## How the biaxial strain in the (11-20) plane must be set to reach the wanted mean nearest-neighbour distance in Al2In2As3P (R3m)

We seek the biaxial strain in the (11-20) plane at which Al2In2As3P (R3m) has a mean nearest-neighbour distance of 2.6293 Å (tolerance 0.0030 Å). The mean nearest-neighbour distance is calculated with PBEsol, using VASP 6.6.1. Restrict the search to -2.4, -1.6, -0.8 and 0 %, since these are the only settings at which runs can be carried out.

At 0 % the result is 2.6627 Å. At present the value is too high. It is known that stretching a crystal usually moves its atoms apart, so the search moves to -1.6 %. This gives 2.6301 Å. That lies within the tolerance, and the search is complete after two runs.